My aim is a crystal among 17 crystals that contain indium with a density of 5.1 g/cm³, give or take 0.2 g/cm³. I run PBEsol calculations in VASP for one candidate after another. Here is the mean atomic mass of every candidate, known in advance.

```
candidate	structure	mean atomic mass (u)
YIn3	Cu3Au type	108.3
GaInSbP3	P3m1	66.5
Al2GaInN4	P2/m	36.8
LuYGa2In4	Pmm2	107.8
In2AgAuS4	I-4	82.8
InAu4Sb	R3	170.7
In2CdSnAs3P	Cm	89.6
YSc4In2N7	R3m	42.6
Zn3Al2GaIn3O12	Cm	40.8
SrVInO4	I4mm	45.3
Ti6AlInC2	P4/mmm	45.3
In2Cd3Ag3	Fmmm	111.3
AlInCu2O4	C2/m	41.6
In2AgAu	P3m1	133.6
La2AlInSiGe	Imm2	86.7
LiV2InO6	P4/mmm	32.0
InH2F	P4/mmm	34.0
```

I used a trend from earlier results for crystals that contain indium. Those with a higher mean atomic mass mostly also have a higher density.

1. The first candidate is Zn3Al2GaIn3O12, with a density of 5.9 g/cm³.
2. Since the result is too high, I moved to LiV2InO6, whose mean atomic mass is lower at 32.0 u. The result is 5.1 g/cm³.

With this result, I have found the crystal I was looking for, after two runs.